This section determines, by PET-MAD-S 1.6 calculations in UPET, the biaxial strain in the (100) plane for which the strain normal to the plane of In2CuAgSe2S2 (P-4) is 2.4 %, within 0.2 %. The setting can take only the values -1.6, -0.8, +0.8 and +1.6 %, and no others are available for calculation.

A first calculation at -0.8 % gives a value of 1.1 %.

At this stage the result was too low. It is known that a crystal that is stretched in a plane usually gets thinner across it. Accordingly, the search moved to -1.6 %, where the calculated value was 2.3 %.

As this is within the tolerance of the target value, no further runs were made. The search required two runs.